## Choosing the strain along [1-100] under uniaxial stress that gives LaSc3B4O12 (R32) a target effective hole mass

In this exercise we ask at which strain along [1-100] under uniaxial stress the effective hole mass of LaSc3B4O12 (R32) reaches 1.620 mₑ, within 0.010 mₑ. We answer it with PBEsol calculations in Quantum ESPRESSO 7.5. Keep in mind that results can be obtained for -3, -2, -1 and 0 % only, so those are the settings we can check.

As a starting point we take -2 %, which gives 1.692 mₑ. Since the result is too high and one point says nothing about the trend, we also try -1 %. This gives 1.621 mₑ. That is within the tolerance of the target, so no further runs are needed.